Selecting a crystal by in-plane Young's modulus from single layers

We search 10 single layers for an in-plane Young's modulus of 65.8 N/m, within 2.0 N/m, running SevenNet-0 in SevenNet on a single candidate at each step.

The table below collects the mean nearest-neighbour distance of the candidates from earlier calculations.

| candidate | mean nearest-neighbour distance (Å) |
|---|---|
| InBr | 3.10 |
| BiOF | 2.44 |
| InBiS3 | 2.67 |
| WSeS | 2.47 |
| InBiSe3 | 2.79 |
| InTe | 2.86 |
| BN | 1.45 |
| InBiTe3 | 3.02 |
| GaSe | 2.48 |
| GeSeS | 2.47 |

The search draws on earlier results for single layers, which show that a larger mean nearest-neighbour distance mostly comes with a lower in-plane Young's modulus.

A calculation on BN opens the search and returns 198.2 N/m. To bring the result down toward the target, we choose a larger mean nearest-neighbour distance: InBiS3 with 2.67 Å, giving 46.8 N/m. Joining the last two results by a straight line gives a mean nearest-neighbour distance of roughly 2.52 Å. We take GaSe (2.48 Å), the nearest candidate left, and obtain 51.8 N/m. To bring the result up toward the target, we choose a smaller mean nearest-neighbour distance: BiOF with 2.44 Å, giving 84.1 N/m. Too high, so we turn to WSeS, whose mean nearest-neighbour distance of 2.47 Å is larger. It gives 65.2 N/m. With this result, the crystal matches the target, and the search finishes.